At which thickness of a film with (110) faces does AgGaS2 (I-42d) reach a band gap of 2.540 eV, within 0.040 eV? PBE+D3(BJ) calculations in CP2K answer this. The crystal structures were relaxed beforehand with PBEsol. Runs are possible only at 4, 6, 8 and 10 Å.

At 10 Å: 1.743 eV.

With the extreme setting the value is too low, which leaves settings on one side only. 8 Å comes next and gives 1.811 eV.

Not far enough yet. Further on, at 6 Å, the result is 1.896 eV.

Going on in the same direction, the run at 4 Å gives 2.564 eV.

This is within the tolerance of the target, so the search ends.